Selecting from crystals of the Cu3Au type by Fermi velocity

Among 11 crystals of the Cu3Au type, we look for one with a Fermi velocity of 3.1 ×10⁵ m/s within 0.2 ×10⁵ m/s, calculating candidates one at a time with PBE in SIESTA.

Previously calculated volumes per atom of the candidates are given in the table below.

| candidate | volume per atom (Å³) |
|---|---|
| Ni3Si | 10.770 |
| Co3W | 11.619 |
| AlPt3 | 15.091 |
| YIn3 | 25.206 |
| CuPt3 | 14.719 |
| Co3Ir | 11.945 |
| Li3Si | 15.701 |
| InPt3 | 16.681 |
| Ni3Pt | 12.210 |
| MgAu3 | 17.960 |
| GaPt3 | 15.399 |

Previous results for crystals of the Cu3Au type link a larger volume per atom mostly to a higher Fermi velocity, and the choice is based on this. The search begins with MgAu3, with a Fermi velocity of 11.2 ×10⁵ m/s. Too high. The next candidate has a smaller volume per atom: Ni3Si, at 10.770 Å³, gives 1.6 ×10⁵ m/s. A straight line through the last two points gives a volume per atom of about 11.893 Å³. We take Co3Ir, whose volume per atom of 11.945 Å³ is nearest among those left, and obtain 3.0 ×10⁵ m/s. This result is within tolerance of the target, so this is the crystal sought.